The question is which pressure gives HfSnSe2S2 (P3m1) a maximum zone-centre phonon frequency without LO shift of 338.83 cm⁻¹, allowing a deviation of 1.00 cm⁻¹. I answer it with MACE 0.3.16, at the MACE-MPA-0+D3(BJ) level. Only the settings 0, 1, 2 and 4 GPa are open to calculation.

A first calculation at 1 GPa yields 323.33 cm⁻¹. Too low. To find the direction I need a second point, and at 2 GPa I obtain 328.77 cm⁻¹. A straight line through the last two runs reaches the target at about 3.8 GPa. The nearest setting available is 4 GPa, which gives 339.44 cm⁻¹. This meets the target of 338.83 cm⁻¹ within the tolerance, so no further run is needed.